# Which of the crystals that contain selenium has the wanted effective electron mass

The task is to find a crystal with an effective electron mass of 0.179 mₑ, within 0.010 mₑ, among 8 crystals that contain selenium. Each candidate is calculated separately with PBEsol+D3 in SIESTA 5.4.2. The table below lists the minimum direct gap of each candidate, as known from earlier calculations.

| candidate | structure | minimum direct gap (eV) |
|---|---|---|
| Mg2TeSe | Pmn2_1 | 2.1 |
| Zn2HgSe2S | I-4m2 | 0.6 |
| Cd3SeS2 | I-4m2 | 1.0 |
| Cd5TeSe2S2 | I-4m2 | 0.6 |
| In4Se3S | C2/m | 0.4 |
| Al2TeSe | R3m | 1.3 |
| Mg5Se2S3 | R3m | 2.7 |
| Al4Te2SeS | P3m1 | 1.1 |

Among crystals that contain selenium, a larger minimum direct gap has mostly gone with a larger effective electron mass in earlier results. The search uses this to choose among the candidates.

We begin with Mg5Se2S3, which gives 0.224 mₑ. Too high a result points to a crystal with a smaller minimum direct gap. The choice is Mg2TeSe, with 2.1 eV. It yields 0.179 mₑ. With this result the target is met within the tolerance. This crystal is the answer, and the search took two runs.